## Determination of the pressure at which ZrSnPb2O6 (P4/mmm) reaches a specified band gap

This entry records the search for the pressure at which the band gap of ZrSnPb2O6 (P4/mmm) reaches 2.967 eV, within 0.007 eV. Each run is an r2SCAN calculation performed in VASP. Calculations are available only at the following settings: 0, 4, 8 and 16 GPa.

The initial setting is 0 GPa, and the corresponding result is 2.867 eV. At the extreme setting used first, the value was too low. This leaves only the settings on one side to be tried. The run at 8 GPa gives 2.985 eV. Since the target falls between the values obtained at 0 GPa and 8 GPa, an intermediate setting, 4 GPa, is tried next. The result is 2.967 eV. This value meets the target of 2.967 eV within the tolerance, which concludes the search.